The task is to find the biaxial strain in the (001) plane at which Ga3AlAs4 (P-4m2) has a volume per atom of 24.036 Å³, to within 0.040 Å³. The calculations use PET-OMat-S in UPET. Only the settings -1, 0, +1 and +2 % are available for runs.

A first run at -1 % returns 23.476 Å³.

So far the result is too low. We know that stretching a crystal usually gives it more volume. This points to +1 % as the next setting, which gives 24.008 Å³. The value is close enough to the target, so the search ends after two runs.